## The density of crystals that contain zirconium: a screening study

The search covers 15 crystals that contain zirconium, with a target density of 7.51 g/cm³ and a tolerance of 0.20 g/cm³. The density of one candidate at a time is calculated with r2SCAN in VASP.

The mean atomic mass of each candidate is already known and is listed below.

```
candidate     structure  mean atomic mass (u)
ZrZnCu2Se4         Ama2                  74.9
YZr             WC type                  90.1
ZrZn2       cubic Laves                  74.0
Na2Zr3Cl8           R3m                  46.4
ZrHfPb2O6          Amm2                  78.0
BaZrTiSnO6         P4mm                  49.1
ZrHfO4         P2_12_12                  55.6
Zr2HfPb3O9         Cmmm                  75.1
ZrP2S6             Fdd2                  38.4
Zr3N2O3          Cmc2_1                  43.7
Ca2ZrTiO6          C2/m                  31.5
LaZrNO2      I2_12_12_1                  55.2
Zr3HfS8           P-4m2                  59.1
ZrSi3Ge2N8           Pm                  30.9
BaSrZrHfO6         P2/m                  59.1
```

As a guide, earlier data on crystals that contain zirconium show that the density is mostly higher for those whose mean atomic mass is higher.

The search starts with ZrHfPb2O6, which gives 8.97 g/cm³. Too high. Moving to a lower mean atomic mass, the next candidate is Zr3HfS8 (59.1 u), with a result of 4.74 g/cm³. The linear estimate from the last two results is a mean atomic mass of about 71.5 u. ZrZn2, with 74.0 u, is the nearest remaining candidate. Its result is 7.44 g/cm³. The result agrees with the target of 7.51 g/cm³ within the tolerance. The search ends with this crystal.